Screening crystals that contain hafnium to match a target maximum zone-centre phonon frequency without LO shift

In this example we had 13 crystals that contain hafnium and wanted to find one with a maximum zone-centre phonon frequency without LO shift of 138.9 cm⁻¹, within 30.0 cm⁻¹. We calculated the maximum zone-centre phonon frequency without LO shift with r2SCAN in the unnamed code, one candidate at a time. Before starting, we collected the mean nearest-neighbour distance of every candidate from earlier calculations, as shown in the following table.

| candidate | structure | mean nearest-neighbour distance (Å) |
|---|---|---|
| Hf3Sn | Fm-3m | 3.03 |
| SrHfO3 | R-3c | 2.17 |
| HfSnO4 | P2_1/c | 2.06 |
| ScHfN2 | R-3m | 2.25 |
| Ba2HfTiO6 | P4mm | 2.14 |
| Ca2ZrHfO6 | P4/mmm | 2.21 |
| HfWCN | P3m1 | 2.21 |
| HfGeO4 | P-42_1m | 1.93 |
| ZrHfN2 | P4/mmm | 2.28 |
| HfMoN | P3m1 | 2.16 |
| ZrHf3O8 | I-42m | 2.06 |
| Hf3Ag | Cu3Au type | 3.08 |
| ZrHfS4 | P-4m2 | 2.53 |

Among crystals that contain hafnium, a larger mean nearest-neighbour distance had mostly gone together with a lower maximum zone-centre phonon frequency without LO shift in earlier results. This pattern helped us decide which candidate to try.

As the first candidate we took Ba2HfTiO6. The result was 761.4 cm⁻¹. Since the value was too high, the next candidate needed a larger mean nearest-neighbour distance. We took Hf3Ag (3.08 Å), which gave 157.2 cm⁻¹. That was close enough, and we had found the crystal we were after.